The aim is to find the pressure at which Al4InSb5 (R3m) has a minimum direct gap of 1.31 eV, within 0.01 eV. Method: r2SCAN in VASP. The available settings are 0, 1, 2 and 3 GPa, and no others can be run.

First run: 0 GPa, result 1.20 eV. Starting at the extreme setting left a value that is too low. Every remaining setting lies on one side. The next run uses 1 GPa and gives 1.24 eV. The last two results, joined by a straight line, hit the target at about 2.8 GPa. A run at 3 GPa, the nearest setting, gives 1.30 eV. That result is close enough to 1.31 eV. The search stops after three runs.